Selecting from single layers by electron affinity

Target: an electron affinity of 3.9 eV ± 0.1 eV, sought among 9 single layers. Each candidate is a separate PBE+D3 calculation in CP2K 2026.2.

The candidates and their band gaps, as obtained in earlier calculations, are as follows:

\begin{tabular}{lr}
\hline
candidate & band gap (eV) \\
\hline
AlHO2 & 4.6 \\
Bi2Te3 & 1.0 \\
Bi2Se3 & 0.9 \\
As & 0.6 \\
GaP & 1.1 \\
Bi2S3 & 1.1 \\
InSe & 1.5 \\
CdI2 & 2.5 \\
AlClO & 5.9 \\
\hline
\end{tabular}

Earlier results for single layers show that those with a larger band gap mostly have a smaller electron affinity, and this guided the choice of candidates. Starting with InSe, the calculated electron affinity is 4.5 eV. Too high. Moving to a larger band gap, the search takes CdI2, at 2.5 eV, which returns 4.0 eV. This crystal meets the target within the tolerance, and the search finished after two runs.